Locating a desired minimum direct gap among crystals that contain gallium

Among 10 crystals that contain gallium, one with a minimum direct gap of 0.5 eV, within 0.1 eV, was sought by calculating candidates in sequence with VASP 6.6.1 and HSE06. The geometry of each crystal comes from a prior relaxation with r2SCAN. The following table gives the known mean atomic mass for every candidate.

```
candidate     structure  mean atomic mass (u)
Ga4SbAs3             Cm                    78
GaAuHg2Se3S          Cm                   117
Ga2Ru              Fddd                    80
AlGaSbAs     I2_12_12_1                    73
GaInBN3            Imm2                    40
AlGa3Sb4          P-43m                    90
GaBPN            Pmc2_1                    31
Al5GaSb6           P3m1                    78
Al2GaBiAs2        I-4m2                    80
GaTlSe2          I4/mcm                   108
```

The choice was guided by earlier results for crystals that contain gallium, in which a higher mean atomic mass mostly came with a smaller minimum direct gap.

A first calculation for GaInBN3 gave 2.3 eV. The value was too high. GaAuHg2Se3S has a higher mean atomic mass (117 u) and gave 0.5 eV. With this result inside the tolerance, this crystal is the one sought, found after two runs.